Which of the crystals that contain oxygen has the wanted density

Which of 13 crystals that contain oxygen has a density of 6.7 g/cm³, within 0.2 g/cm³? We calculate the density one candidate at a time with PET-OMAD-S in UPET.

For all candidates, the mean atomic mass is known in advance:

```json
[
  {"candidate": "CrMoO6", "structure": "P4mm", "mean atomic mass (u)": 30},
  {"candidate": "ZrTiO4", "structure": "Pc", "mean atomic mass (u)": 34},
  {"candidate": "Li3TaO4", "structure": "I-43m", "mean atomic mass (u)": 33},
  {"candidate": "Sr3SnO", "structure": "Pm-3m", "mean atomic mass (u)": 80},
  {"candidate": "VWO4", "structure": "Cmmm", "mean atomic mass (u)": 50},
  {"candidate": "YTaO4", "structure": "C2/m", "mean atomic mass (u)": 56},
  {"candidate": "Ba2TiSnO6", "structure": "Pmm2", "mean atomic mass (u)": 54},
  {"candidate": "AgNbO3", "structure": "P4mm", "mean atomic mass (u)": 50},
  {"candidate": "BiSbO4", "structure": "P-4m2", "mean atomic mass (u)": 66},
  {"candidate": "PbTiO3", "structure": "cubic perovskite", "mean atomic mass (u)": 61},
  {"candidate": "BaCaZr2O6", "structure": "P4/mmm", "mean atomic mass (u)": 46},
  {"candidate": "HfTiO4", "structure": "P-4m2", "mean atomic mass (u)": 48},
  {"candidate": "Na2TiO3", "structure": "C2/c", "mean atomic mass (u)": 24}
]
```

We use a trend from earlier results for crystals that contain oxygen: where the mean atomic mass is higher, the density is mostly higher.

1. We calculate Na2TiO3 first and get 3.6 g/cm³.
2. That falls short. A higher mean atomic mass should help, so we take Ba2TiSnO6 with 54 u. It yields 6.6 g/cm³.

That is the crystal we were after. The search ends.